**Tuning the lattice parameter c of Nb4As3P (C2) by share of Nb replaced by Ta**

At which share of Nb replaced by Ta does the lattice parameter c of Nb4As3P (C2) come to 4.8427 Å, within 0.0008 Å? I settle this with PET-MAD-S 1.6 calculations in UPET 0.3.1. The set of settings I can compute is fixed to 0, 25, 50, 75 and 100 %, and no other setting can be checked.

The first run, at 0 %, gives 4.8592 Å.

50 % is my second choice: the first run sat at one end of the available settings and returned a value that was too high, so the remaining options all lie on one side. The run with 50 % gives 4.8544 Å.

Moving in the same direction, I run next at 75 % and obtain 4.8475 Å.

From a straight line through the last two results, I expect the target near 92 %. At 100 %, the nearest setting I can use, the result is 4.8425 Å.

The result lies within the tolerance. I end the search after four runs.